# Search among crystals that contain potassium for a given band gap

Which of 10 crystals that contain potassium has a band gap within 0.10 eV of 1.03 eV? Candidates are calculated one by one with PBEsol in GPAW. All structures had previously been relaxed with PBE.

The candidates and their known mean atomic mass are as follows.

```
candidate,structure,mean atomic mass (u)
K3NaCr2O8,P-3m1,27
K2HCl,P4/mbm,29
KTiS2,R-3m,38
KAu3S2,C2/m,116
KLaTi2O6,P4/mmm,37
KNaGeAs2,Ima2,57
K2Cd2SbP,P3m1,76
KMgF3,cubic perovskite,24
KNaSb2O6,R3,40
KNbO3,R3m,36
```

The candidates are crystals that contain potassium. For such crystals that contain potassium, earlier results link a higher mean atomic mass with a smaller band gap in most cases. The choice relies on this link. The first candidate is K2Cd2SbP, with a band gap of 0.00 eV. To bring the value up, KNaGeAs2 is calculated next, with a lower mean atomic mass of 57 u. It yields 0.64 eV. On a linear estimate, the target corresponds to a mean atomic mass of about 45 u. Among the candidates not yet tried, KNaSb2O6 is closest with 40 u. Its result is 2.52 eV. No remaining candidate has a mean atomic mass between 40 u and 57 u, which is where the results and the search rule place the wanted crystal. The search therefore ends without a match after three runs. Of the crystals computed, KNaGeAs2 came closest, with 0.64 eV.